For 14 crystals that contain zinc, the maximum zone-centre phonon frequency without LO shift is computed one by one with SevenNet-0 using SevenNet 0.13.0, until a value of 1224.92 cm⁻¹ within 20.00 cm⁻¹ is found.

In the following table, the mean nearest-neighbour distance known from earlier calculations is shown for each candidate.

| candidate | mean nearest-neighbour distance (Å) |
|---|---|
| Zn2CuO3 (Cm) | 1.98 |
| Zr6ZnPd (Pm-3) | 2.83 |
| Sc3Zn2AlO8 (R-3m) | 2.00 |
| HfZnO3 (R-3) | 2.05 |
| ZnSiSb2 (P3m1) | 2.60 |
| ZnGeP2 (I-42d) | 2.37 |
| CaZn2O3 (I4/mmm) | 2.12 |
| Zn2InAgSe4 (I-42m) | 2.54 |
| Mg3ZnO4 (Pm-3m) | 2.14 |
| MgZnAl4O8 (F-43m) | 1.94 |
| LaZn (CsCl type) | 3.26 |
| RbZn2BCl2O3 (R32) | 1.93 |
| Mg6ZnSn (P4/mmm) | 3.06 |
| Na2ZnSnO4 (C2/m) | 2.19 |

In earlier results for crystals that contain zinc, the mean nearest-neighbour distance and the maximum zone-centre phonon frequency without LO shift mostly change in opposite directions: a larger mean nearest-neighbour distance is accompanied by a lower maximum zone-centre phonon frequency without LO shift. The choice of candidates follows this trend.

Starting with MgZnAl4O8, the result is 729.38 cm⁻¹.

Since the result is too low, a smaller mean nearest-neighbour distance is required. The candidate RbZn2BCl2O3 (1.93 Å) gives 1211.01 cm⁻¹.

This crystal is accordingly taken as the one that was looked for, and no further crystals are examined.